## Finding a target density among crystals of space group P4/mmm

This section looks for a density of 9.31 g/cm³, within 0.30 g/cm³, among 16 crystals of space group P4/mmm. We compute the density of each candidate separately, with PET-OMAD-S in UPET. The table below gives the known mean atomic mass of each candidate.

| candidate | mean atomic mass (u) |
|---|---|
| ScHfRu2 | 106.40 |
| WTeO6 | 50.93 |
| Ti2PtW | 118.66 |
| La2PS | 85.21 |
| ZnAlRh2 | 74.55 |
| PtGeTeSe | 118.57 |
| Sr2LiReO6 | 46.44 |
| Cs2InAuBr6 | 105.70 |
| NaCu4Se3 | 64.26 |
| Sc2GaCu | 55.80 |
| Ca2SeO | 43.78 |
| Ca2CdCuS4 | 48.04 |
| ZrTiC2 | 40.78 |
| ScAlIn2O6 | 39.76 |
| Ca2TiSnO6 | 34.27 |
| Co2RuSi3 | 50.53 |

In earlier results for crystals of space group P4/mmm, the mean atomic mass and the density mostly rise together. A higher mean atomic mass thus points to a higher density. This guides the choice.

First comes Co2RuSi3. Its result is 7.59 g/cm³.

Since the result is too low, ZnAlRh2 comes next. Its mean atomic mass of 74.55 u is higher. The calculation gives 9.46 g/cm³.

This is the crystal that was sought.